# A target band gap among crystals that contain lithium

Goal: among 9 crystals that contain lithium, one with a band gap of 4.885 eV, within 0.300 eV. The band gap is calculated per candidate with r2SCAN+D4 in VASP 6.6.1. These calculations start from structures relaxed with PBE.

Each candidate's mean atomic mass is already available. The table lists it.

| candidate | mean atomic mass (u) |
|---|---|
| NaLi2Ga3Se3S3 (P31m) | 48.3 |
| Na2LiGa3Se3S3 (P31m) | 49.6 |
| Li2SO4 (P2_1/c) | 15.7 |
| Li3AsO4 (Pmn2_1) | 20.0 |
| Li2Au3H6 (C2/m) | 55.5 |
| LiMgAlF6 (P-31c) | 19.1 |
| LiAg2 (cubic Laves) | 74.2 |
| Li2Au3F6 (C2/m) | 65.3 |
| KLi2AuO2 (Imm2) | 47.0 |

Among crystals that contain lithium, a higher mean atomic mass has mostly gone with a smaller band gap in earlier results. The search uses this to choose candidates.

The search begins with Li2Au3H6, which gives 0.000 eV.

The result falls short of the target. We pick a crystal with a lower mean atomic mass, Li3AsO4 at 20.0 u, and obtain 4.782 eV.

This crystal meets the target of 4.885 eV, and the search stops here.